The density of ZrCu (CsCl type) is calculated at several values of biaxial strain in the (111) plane with PBE in GPAW 26.7.0, until it reaches 7.46 g/cm³ to within 0.02 g/cm³. Calculations are available only at -3, -1.5, 0, +1.5 and +3 %.

Starting at 0 %, the result is 7.35 g/cm³. At this stage the result is too low. It is known that stretching a crystal usually lowers its density, so the search moved to -1.5 %, which gave 7.45 g/cm³. That is close enough to the target of 7.46 g/cm³, and the search stops after two runs.